For Cu2O (Pn-3m), the pressure is sought at which its lattice parameter a comes to 4.14 Å, within 0.01 Å, by means of TPSS calculations performed with VASP. Calculations are available only at 0, 4, 8 and 16 GPa, so the answer can be given only in terms of these settings.

The search begins at 0 GPa, where the calculation yields 4.29 Å. The present value is too high. Given that pressure usually shortens the lattice parameters, the appropriate step is towards 8 GPa, and the run at that setting returned 4.20 Å. From a straight line through the last two results, the target should be reached at about 13.3 GPa, and the run at the nearest available setting, 16 GPa, yields 4.14 Å. The result is thus within the tolerance, which concludes the search after three runs.